The aim was to find the pressure that brings the lattice parameter c of Rb2SrSnIBr5 (Pmmm) to 11.440 Å, within a tolerance of 0.010 Å, on the basis of LDA calculations carried out in SIESTA. Runs can be carried out only at 0, 0.5, 1 and 2 GPa, with no intermediate settings.

We began at 1 GPa, which yields 11.304 Å. With the current value too low, the choice of the next setting follows from the fact that pressure usually shortens the lattice parameters. Accordingly, 0 GPa is calculated next and yields 11.446 Å. With this result inside the tolerance, the search stops, having taken two runs in total. By interpolating between the calculated points, we estimate that exactly 11.440 Å is reached near 0.042 GPa.